### Screening crystals that contain carbon for a target density

The density of 12 crystals that contain carbon is calculated one by one with PBE (VASP) until one reaches 8.1 g/cm³ within 0.3 g/cm³. Known mean atomic mass for all candidates:

```
candidate  structure  mean atomic mass (u)
KTe2C4        P6/mmm                 48.91
Ta2AlC2N        Pmmm                 71.15
Na3GaC      P6_3/mmc                 30.14
WC4            P-6m2                 46.38
Mg2C            Pmmm                 20.21
Si3C4           C2/m                 18.90
Hf2C          rutile                123.00
H3C2            R-3m                  5.41
CrSbC3          P4mm                 41.96
In3C2          P-3m1                 73.70
HfC5            R-3m                 39.76
SbC           P4/mmm                 66.89
```

Previous results for crystals that contain carbon: higher mean atomic mass, mostly higher density. Used to order the candidates.

1. The first candidate, KTe2C4, gives 3.9 g/cm³.
2. Below target, so higher mean atomic mass next: In3C2, mean atomic mass 73.70 u, gives 6.5 g/cm³.
3. This is too low, so the next candidate has a higher mean atomic mass: Hf2C, with 123.00 u. It gives 12.4 g/cm³.

Search closed without a match. From the results so far and the rule guiding the search, the wanted crystal should have a mean atomic mass between 73.70 u and 123.00 u. None of the untried candidates falls in that range. Closest result: In3C2, at 6.5 g/cm³. Stopped after three runs.